The aim is to find the biaxial strain in the (0001) plane at which the density of Re (hcp) equals 20.98 g/cm³ to within 0.06 g/cm³. Calculations were performed with PET-OMAD-S in UPET. Calculations are available only at -2.4, -1.2, 0, +1.2 and +2.4 %.

A first run was made at -2.4 %. It gives 21.83 g/cm³.

It is known that stretching a crystal usually lowers its density. As the value so far is too high, the next run used -1.2 % and yielded 21.51 g/cm³.

Drawing a straight line through the last two points places the target at about +0.8 %. The run at +1.2 %, the nearest available setting, gives 20.97 g/cm³.

The deviation from the target of 20.98 g/cm³ is within the tolerance, and the search ends after three runs.